At which share of Li replaced by Pb does the lattice parameter a of Li2ZnCdP2 (P-4m2) come to 4.194 Å, within 0.010 Å? Calculations with PBE in VASP answer this. The available settings are limited to 0, 6.25, 12.5 and 25 %, and no runs are possible between or beyond them.

The search begins at 6.25 %. The result is 4.258 Å. The value is above the target. With only one run it is not yet clear which direction lowers it, so the next run is at 25 %, which gives 4.412 Å.

The direction was wrong. A run on the other side, at 0 %, gives 4.200 Å. That result is close enough to 4.194 Å, and the search stops.